For ZnSiN2 (Pna2_1), the biaxial strain in the (001) plane was sought at which the volume per atom equalled 10.367 Å³ to within 0.010 Å³. The volume per atom was calculated with r2SCAN using VASP 6.6.1. Only the settings -0.5, 0, +0.5 and +1 % were accessible to the calculations.

At 0 %, the initial calculation yielded 10.293 Å³. The current value was too low, and because stretching a crystal usually gives it more volume, the search turned to the side this implied. At +1 % the result was 10.453 Å³. From a linear estimate based on the last two runs, the target was expected at about +0.46 %. The next run, at +0.5 %, gave 10.373 Å³. This met the target of 10.367 Å³ within the tolerance, and no further runs were made.